## Finding the biaxial strain in the (0001) plane that gives ZrTaW4N6 (P3m1) a chosen volume per atom

At which biaxial strain in the (0001) plane does the volume per atom of ZrTaW4N6 (P3m1) reach 10.589 Å³, within 0.007 Å³? Calculations with MACE-MPA-0 in MACE 0.3.16 answer this. Only 0, +0.5, +1 and +1.5 % are possible as settings for the runs.

Starting at 0 %, the calculation gives 10.541 Å³. The current result is too low, and stretching a crystal usually gives it more volume. The search therefore continues with +1 %, which gives 10.610 Å³. A linear estimate from the last two runs points to about +0.70 %. The closest setting on offer is +0.5 %. It gives 10.577 Å³. Both +0.5 % and +1 % fall outside the tolerance, although the target of 10.589 Å³ lies between their results. They are neighbours, so no setting remains between them. The nearest result is that of +0.5 %, 10.577 Å³. A straight line through the two results meets the target near +0.68 %.